Target: a density of 4.89 g/cm³, within 0.10 g/cm³, among 12 crystals that contain nitrogen. Calculations are PET-MAD-S 1.6+D3(BJ) in UPET, one candidate per run.

The mean atomic mass is already known for every candidate and is listed below.

```
candidate   structure  mean atomic mass (u)
AlB5N6          P-62m                  13.8
BC2N           P222_1                  12.2
Y6AlGaN8         C2/m                  46.4
InAlN2            R3m                  42.5
ScGaIn2N4          Cm                  50.0
ScGaN2         P4/mmm                  35.7
YScAl4N6           Pm                  27.2
YSc2InN4       I4/mmm                  43.7
B4AsN3          P-6m2                  20.0
Al3GaIn2N6       P31c                  38.7
Al5GaN6            Cm                  24.1
Sc4GaN5          C2/m                  32.0
```

Among crystals that contain nitrogen, a higher mean atomic mass has mostly gone with a higher density in earlier results, so I let that guide the choice.

I started with Y6AlGaN8 and got 5.92 g/cm³. The result is above the target, so I picked ScGaN2, with a lower mean atomic mass of 35.7 u. Result: 5.70 g/cm³. Above target. Next candidate: YScAl4N6, mean atomic mass 27.2 u, which is lower. It gives 4.53 g/cm³. Linear estimate: mean atomic mass about 29.8 u. Nearest remaining: Sc4GaN5, 32.0 u. Result: 4.91 g/cm³. Close enough to 4.89 g/cm³. This is the one.